## Locating a required work function among films that contain mercury

Task: search 14 films that contain mercury for a work function of 4.063 eV within 0.060 eV, running PBE in GPAW 26.7.0 for one candidate at a time.

Below, mean nearest-neighbour distance for each candidate, taken from earlier calculations.

| candidate | film | mean nearest-neighbour distance (Å) |
|---|---|---|
| ScAgHg(100) | 7 Å, Hg at the surface | 2.910 |
| Lu3AuHg2Sn3(110) | 7 Å, Hg at the surface | 2.902 |
| NaHg(001) | 8 Å, Hg at the surface | 3.136 |
| SrLu2Hg3(110) | 8 Å, Lu at the surface | 3.245 |
| ZnHg(001) | 8 Å, Zn at the surface | 2.724 |
| Ga2Hg(010) | 12 Å, Hg at the surface | 2.794 |
| LiHg(001) | 8 Å, Li at the surface | 2.845 |
| Ba2SrHg3(110) | 8 Å, Ba at the surface | 3.416 |
| Li6Ga2InHg(11-20) | 9 Å, Hg at the surface | 2.732 |
| CdHg(010) | 11 Å, Cd at the surface | 3.185 |
| Na3HgPb2(001) | 8 Å, Pb at the surface | 3.119 |
| SrHg(110) | 8 Å, Sr at the surface | 3.428 |
| Na3Au2Hg(001) | 8 Å, Au at the surface | 3.037 |
| Au2HgPt3(110) | 12 Å, Hg at the surface | 2.822 |

Earlier results for films that contain mercury show mean nearest-neighbour distance and work function mostly moving in opposite directions: a larger mean nearest-neighbour distance, a smaller work function. The next candidate is chosen accordingly.

1. Calculating ScAgHg(100) first yields a work function of 3.950 eV.
2. Too low, so the next pick has a smaller mean nearest-neighbour distance: LiHg(001), 2.845 Å, giving 3.032 eV.
3. Against the rule of thumb, LiHg(001) lands further from the target. Clearly mean nearest-neighbour distance alone does not decide, and we continue. Since the value is too low, ZnHg(001) follows, its mean nearest-neighbour distance being smaller at 2.724 Å. It yields 4.083 eV.

This is the one looked for. It agrees with 4.063 eV within the tolerance.